# Target mean nearest-neighbour distance of MgCo6Ge6 (P6/mmm) and the biaxial strain in the (10-10) plane that yields it

Using SevenNet with SevenNet-l3i5, we locate the biaxial strain in the (10-10) plane at which MgCo6Ge6 (P6/mmm) reaches a mean nearest-neighbour distance of 2.4621 Å to within 0.0010 Å. The available settings are limited to -0.5, 0, +0.5 and +1 %.

At 0 %, the first calculation yields 2.4451 Å.

So far the result is too low. From physics, stretching a crystal usually moves its atoms apart. This points to +0.5 %, and the run gives 2.4535 Å.

From a straight line through the two most recent runs, the target lies at roughly +1.01 %. At +1 %, the closest available setting, we find 2.4621 Å.

The search ends at +1 %, which gives 2.4621 Å and thus meets the target.

All runs from the procedure above appear in the following table in the order we carried them out.

| strain (%) | mean nearest-neighbour distance (Å) |
|---|---|
| 0 | 2.4451 |
| 0.5 | 2.4535 |
| 1 | 2.4621 |